**Search among crystals of space group C2 for a target effective hole mass**

Which of 15 crystals of space group C2 has an effective hole mass of 2.91 mₑ, within 0.20 mₑ? Candidates are calculated one at a time with mBJ in VASP. Before these calculations, the structures were relaxed with PBEsol. Previous calculations give the minimum direct gap of all candidates. They are shown in the following table.

| candidate | minimum direct gap (eV) |
|---|---|
| SiGe2SnO8 | 5.1 |
| ZnSi2SnO7 | 4.9 |
| Al5Ga2As7 | 2.4 |
| MgZnAs2O7 | 4.6 |
| ScGaSi2O7 | 6.1 |
| SnC2O6 | 5.0 |
| HfZnSi2O7 | 6.5 |
| Si2Ge3PbN8 | 2.4 |
| In2Cu2SeS3 | 0.6 |
| Si2CO6 | 8.7 |
| Al3InCd2Se8 | 2.7 |
| Hf2CO6 | 6.1 |
| Si3GeO8 | 7.1 |
| Al3Ga4As7 | 2.0 |
| Pb2P2S7 | 2.7 |

For crystals of space group C2, earlier results link the minimum direct gap to the effective hole mass. Those with a larger minimum direct gap mostly have a larger effective hole mass. The search makes use of this trend.

The first candidate is Al5Ga2As7, with an effective hole mass of 0.27 mₑ. Too low a result calls for a larger minimum direct gap. The candidate Si3GeO8, at 7.1 eV, gives 3.53 mₑ. Since the value is too high, Hf2CO6 is taken next for its smaller minimum direct gap of 6.1 eV. The result is 2.92 mₑ. The crystal therefore meets the target. No further candidates were examined.